Among 9 crystals of space group R-3m, one was sought whose effective hole mass came to 2.687 mₑ, to within 0.100 mₑ. The candidates were calculated one by one with r2SCAN, using GPAW 26.7.0.

Earlier calculations had already given the minimum direct gap for every candidate. These values are collected below.

```json
[
  {"candidate": "NaPF4", "minimum direct gap (eV)": 3.424},
  {"candidate": "RbICl2", "minimum direct gap (eV)": 2.643},
  {"candidate": "CsICl2", "minimum direct gap (eV)": 2.792},
  {"candidate": "NaNbN2", "minimum direct gap (eV)": 1.607},
  {"candidate": "NaAsF4", "minimum direct gap (eV)": 4.276},
  {"candidate": "K3Cu3As2", "minimum direct gap (eV)": 1.463},
  {"candidate": "CaAs2C", "minimum direct gap (eV)": 0.917},
  {"candidate": "CaCN2", "minimum direct gap (eV)": 4.853},
  {"candidate": "KICl2", "minimum direct gap (eV)": 2.632}
]
```

Previous results had indicated that, among crystals of space group R-3m, a larger minimum direct gap usually meant a larger effective hole mass, and candidates were chosen with this in view. For KICl2, the first candidate, the effective hole mass was 1.316 mₑ. As the value was below the target, NaAsF4 was calculated next, having a larger minimum direct gap, 4.276 eV. It gave 3.387 mₑ. A straight line through the last two results put the target at a minimum direct gap of about 3.720 eV. Of the candidates left, NaPF4 came nearest, at 3.424 eV, and it gave 3.262 mₑ. Too high a value led to CsICl2, whose minimum direct gap of 2.792 eV was smaller. The calculation gave 1.475 mₑ. The search ended without a match. Taken together with the rule that had guided it, the results indicated that the desired crystal would have its minimum direct gap between 2.792 eV and 3.424 eV, yet none of the candidates still untried fell within that range. The nearest value obtained was that of NaPF4, at 3.262 mₑ.